We look for the pressure at which InSb (zinc blende) has a volume per atom of 32.03 Å³, within 0.09 Å³. The runs use PET-OMAD-S+D3(BJ) in UPET. We can only run the calculations at 0, 1, 2 and 3 GPa.

A first calculation at 0 GPa returns 33.34 Å³.
So far the result is too high. We know that pressure lowers the volume per atom. This points to 2 GPa, which gives 32.08 Å³.
That is close enough to 32.03 Å³. The search stops after two runs.